Tuning the band gap of InN (wurtzite) through the share of In replaced by Al

The band gap of InN (wurtzite) is to be brought to 1.298 eV, within 0.200 eV, by choice of the share of In replaced by Al. Runs at several settings are calculated with PBEsol in GPAW 26.7.0. No settings other than 0, 25, 50, 75 and 100 % are accessible for the runs.

First, 0 % is tried. This gives 0.000 eV.

Too low a value was returned by the first run, made at an extreme setting. This left settings on a single side, of which 50 % was taken next. It gave 1.196 eV.

This result is accepted, as it falls within the tolerance of the target. The search required two runs.